Which of 10 crystals of two elements has a minimum direct gap of 5.47 eV, to within 0.30 eV? To answer this, the minimum direct gap is calculated for one candidate at a time, with GLLB-SC in GPAW. All structures had first been relaxed with r2SCAN+D3(BJ), and the calculations were then done on them.

The mean atomic mass is already known for every candidate and is listed in the table below.

\begin{tabular}{lr}
\hline
candidate & mean atomic mass (u) \\
\hline
InTe (R3m) & 121 \\
SnCl4 (P-43m) & 52 \\
WS2 (P6\_3/mmc) & 83 \\
SnI4 (P-43m) & 125 \\
ZrF4 (Ccce) & 33 \\
RuO4 (C2/c) & 33 \\
SnS2 (P6\_3mc) & 61 \\
PF5 (P6\_3/mmc) & 21 \\
PBr3 (P6\_3) & 68 \\
TeCl2 (rutile) & 66 \\
\hline
\end{tabular}

Among crystals of two elements, a higher mean atomic mass has mostly gone together with a smaller minimum direct gap in earlier results, and this is used to choose among the candidates.

The first candidate is SnI4, whose minimum direct gap comes out as 2.11 eV. That is too low, so the next candidate is a crystal with a lower mean atomic mass: WS2, whose mean atomic mass is 83 u. It gives 2.16 eV. As the result lies below the target, the next choice is SnCl4, with a lower mean atomic mass of 52 u. It gives 5.39 eV. This is the crystal that was sought, so the search stops after three runs.